The task in this entry is to find the biaxial strain in the (001) plane at which the maximum zone-centre phonon frequency without LO shift of TiSiO4 (Cmmm) comes to 819.16 cm⁻¹, with a tolerance of 2.00 cm⁻¹. I use PBE in the unnamed plane-wave code. The available settings are limited to -1, -0.5, 0, +0.5 and +1 %. No other settings can be run.

A first calculation at +1 % yields 809.36 cm⁻¹. I began at an extreme setting, and the value came out too low. That leaves the settings on a single side, and of these I take 0 % next. The result is 827.12 cm⁻¹. Drawing a straight line through the two latest results, I expect the target at roughly +0.45 %. The nearest setting I can use is +0.5 %. It gives 818.07 cm⁻¹. The result falls inside the tolerance, and I stop the search at this point.